We search 10 crystals that contain carbon for a density of 4.2 g/cm³. The tolerance is 0.2 g/cm³. Candidates are calculated one at a time with PET-OMat-S in UPET 0.3.1. We already know the mean atomic mass of every candidate. It is listed below:

<table>
<tr><th>candidate</th><th>structure</th><th>mean atomic mass (u)</th></tr>
<tr><td>MoC</td><td>zinc blende</td><td>54.0</td></tr>
<tr><td>ZrSiC2</td><td>Cm</td><td>35.8</td></tr>
<tr><td>Si3SnC4</td><td>Amm2</td><td>31.4</td></tr>
<tr><td>Ti3Mo2C2N3</td><td>R3m</td><td>40.2</td></tr>
<tr><td>ZrTaInC</td><td>P-6m2</td><td>99.8</td></tr>
<tr><td>HfCr2CN2</td><td>I4/mmm</td><td>53.8</td></tr>
<tr><td>Ta2NbCr3C6</td><td>Pmmm</td><td>56.9</td></tr>
<tr><td>NbWCN</td><td>P3m1</td><td>75.7</td></tr>
<tr><td>Si4SnC5</td><td>I-4</td><td>29.1</td></tr>
<tr><td>AlAgB4C4</td><td>P2/m</td><td>22.6</td></tr>
</table>

For crystals that contain carbon, mean atomic mass and density tend to rise together. A higher mean atomic mass mostly means a higher density. This trend steers the search.

The first candidate is AlAgB4C4. Its density comes out as 3.9 g/cm³. Below the target, so we move to a higher mean atomic mass. Si4SnC5 (29.1 u) yields 4.2 g/cm³. This crystal is the one sought. The search took two runs.